**Cs3Bi2Br9 (P-3m1): the strain along [1-100] under uniaxial stress required for a prescribed density**

We sought the strain along [1-100] under uniaxial stress at which the density of Cs3Bi2Br9 (P-3m1) reaches 4.73 g/cm³, within 0.01 g/cm³, using PBEsol calculations in the unnamed plane-wave code. Runs can be carried out only at 0, +1.5, +3 and +4.5 %, with no intermediate settings.

We began at +4.5 %, which yields 4.70 g/cm³. It is known that stretching a crystal usually lowers its density. As the value reached so far is too low, the search moves to the side this points to, where +1.5 % gives 4.76 g/cm³. According to a linear estimate from the last two runs, the target is reached at about +3.0 %. At +3 %, the closest available setting, we find 4.73 g/cm³. Since this is within the tolerance, the search is complete after three runs.